The search described below seeks the biaxial strain in the plane normal to [001] at which TiSi2 (Cmcm) has a pressure of -2.7 GPa, within 0.3 GPa, with every run done with PBE in the unnamed code. Runs are available at -3.74, -2.91, +0.38, +1.24, +1.67, +2.28 and +4.91 % and at no other settings, which means the setting in question can only be one of these.

The search begins at -3.74 %, where the result is 7.2 GPa. It is known that stretching a crystal lowers the pressure in it. With the current value too high, this pointed the search toward +0.38 %, and the run there gave -0.6 GPa. From a straight line through the last two runs, the target should be reached at about +1.49 %. The next run is therefore made at +1.67 %, the nearest setting available, and gives -2.6 GPa. The result is within the tolerance of the target, which concludes the search.